The task is to identify which of 10 crystals that contain arsenic has a minimum direct gap of 2.28 eV, within 0.06 eV. The minimum direct gap is calculated for one candidate at a time with G0W0@LDA in ABINIT. The geometries were taken from an earlier relaxation with PBEsol. The mean atomic masses of the candidates are known beforehand and are tabulated below.

```
candidate    structure  mean atomic mass (u)
Al3AsP2           P3m1                 36.30
Ga2AsP            P3m1                 61.34
AlGa2AsP2         P3m1                 50.55
AlAs       zinc blende                 50.95
BaLiAs           P-6m2                 73.06
GaAs       zinc blende                 72.32
CaMg2As2         P-3m1                 47.71
AlAs          wurtzite                 50.95
B2SbAs           P-4m2                 54.58
NaSr2AsI2        P-6m2                 87.83
```

Previous results for crystals that contain arsenic suggest that a higher mean atomic mass is mostly accompanied by a smaller minimum direct gap. The next candidate is chosen on this basis.

Starting with NaSr2AsI2, the calculation yields a minimum direct gap of 1.42 eV.

With the result too low, a candidate with a lower mean atomic mass is selected, namely GaAs at 72.32 u. It yields 0.99 eV.

The value for GaAs departs from the target in the direction opposite to that expected. Factors other than the mean atomic mass are therefore involved. The search is continued. To raise the result, the next crystal has a lower mean atomic mass: CaMg2As2, at 47.71 u. Its calculation gives 2.28 eV.

The crystal sought has thus been found after three runs.